### The maximum zone-centre vibration frequency of AlIn4As3P2 (Cm) as a function of share of In replaced by Ga: work so far

We want to find the share of In replaced by Ga at which the maximum zone-centre vibration frequency of AlIn4As3P2 (Cm) comes to 411.91 cm⁻¹, to within 2.00 cm⁻¹, using PET-OMAD-S calculations in UPET. The setup allows runs at 0, 25, 50, 75 and 100 % only, and nothing in between.

At 75 %, the starting point, the result is 399.37 cm⁻¹. Too low, and with one run we do not know in which direction to change the setting. The second run, at 50 %, gives 395.53 cm⁻¹. That moved away from the target, so we turned around and ran 100 %, which gives 411.90 cm⁻¹. That meets the target of 411.91 cm⁻¹ within the tolerance, which ends the search after three runs.